The formation energy across crystals that contain tantalum: a search for a set value

Among 11 crystals that contain tantalum, one with a formation energy of −0.798 eV/atom to within 0.050 eV/atom is sought. Candidates are calculated one after another, using SevenNet-0 in SevenNet. Values of mean nearest-neighbour distance for the candidates, as obtained in earlier calculations, are collected below.

| candidate | structure | mean nearest-neighbour distance (Å) |
|---|---|---|
| Ta2WCN2 | P3m1 | 2.2143 |
| Ti2TaPd3Ge3 | Amm2 | 2.5757 |
| TaW2Mo | Heusler | 2.7811 |
| Na2Li2Ta3NbO12 | R3 | 1.9942 |
| K2TaNbS6 | Fm-3m | 2.6157 |
| HfTa2Nb3N6 | Cm | 2.1797 |
| TiTaCu2 | P-6m2 | 2.7183 |
| Ta7In | Im-3m | 2.8887 |
| TaV2Co6Ni3 | R-3m | 2.4557 |
| TaNb5C3N3 | Cm | 2.1918 |
| TiTaW2Mo4 | R-3m | 2.7172 |

Among crystals that contain tantalum, a larger mean nearest-neighbour distance has in earlier results mostly gone with a higher formation energy, and the choice is made accordingly. The first candidate is Ta2WCN2, with a calculated formation energy of −0.476 eV/atom. With the value too high, the next choice is HfTa2Nb3N6, whose mean nearest-neighbour distance of 2.1797 Å is smaller. The calculation gives −1.163 eV/atom. As the result lies below the target, TaNb5C3N3 is chosen next for its larger mean nearest-neighbour distance of 2.1918 Å. It yields −0.788 eV/atom. This lies within the tolerance, which identifies this crystal as the one sought.